# Target band gap for CdSe (zinc blende): search over pressure

At which pressure does the band gap of CdSe (zinc blende) come to 0.543 eV, within 0.006 eV? Calculations with PBEsol in VASP are used to answer this. Calculations are available only at the following settings: 0, 1, 2, 3 and 4 GPa.

Run 1 is made at 3 GPa and gives 0.575 eV. This is above the target, and a single run does not show which way to go, so a second run is made at 4 GPa. It gives 0.603 eV. A linear estimate based on the last two runs points to about 1.9 GPa, and the nearest available setting, 2 GPa, yields 0.544 eV. This is within the tolerance, and the search was stopped after three runs.

Table of all runs, listed in the order in which they were carried out:

<table>
<tr><th>pressure (GPa)</th><th>band gap (eV)</th></tr>
<tr><td>3</td><td>0.575</td></tr>
<tr><td>4</td><td>0.603</td></tr>
<tr><td>2</td><td>0.544</td></tr>
</table>